Which of 14 crystals that contain selenium has a formation energy of -0.2039 eV/atom, within a tolerance of 0.0200 eV/atom? To answer this, the formation energy is computed for each candidate in turn with PBE+D3(BJ) in VASP.

The table below lists the volume per atom of every candidate, taken from earlier calculations.

| candidate | structure | volume per atom (Å³) |
|---|---|---|
| Sb4Te3Se3 | P-1 | 29.27 |
| Nb2WSnSe8 | Imm2 | 22.08 |
| MoTeSe | P3m1 | 21.85 |
| Bi2Sb2Te3Se3 | Pm | 29.78 |
| PtSeS | P-1 | 18.61 |
| Sn3Se4S2 | P-1 | 24.60 |
| VBiSe4 | P2/m | 23.17 |
| Pt4Te3Se4S | P3m1 | 21.14 |
| Mo4Te3Se5 | P3m1 | 21.32 |
| BiSe3 | P4/mmm | 25.39 |
| ZrPt3Se8 | C2/m | 21.35 |
| In2Se3 | P3m1 | 29.62 |
| HfSn2Se5S | Cm | 25.03 |
| BiSb3Se2S4 | Cm | 24.91 |

Prior results for crystals that contain selenium suggest that the formation energy is mostly higher where the volume per atom is larger, and the search makes use of this relation.

The first calculation concerns Pt4Te3Se4S and yields a formation energy of -0.3765 eV/atom. This result is too low, so a crystal with a larger volume per atom is taken next: Sn3Se4S2, whose volume per atom is 24.60 Å³. It gives -0.4194 eV/atom. The calculation for Sn3Se4S2 departs from the target rather than approaching it. This indicates that other factors besides the volume per atom play a part. The search goes on. Since the value falls short of the target, the search turns to a crystal with a larger volume per atom, namely In2Se3 (29.62 Å³). The result is -0.2095 eV/atom. Accordingly, this is the crystal sought, and no further candidates need to be examined.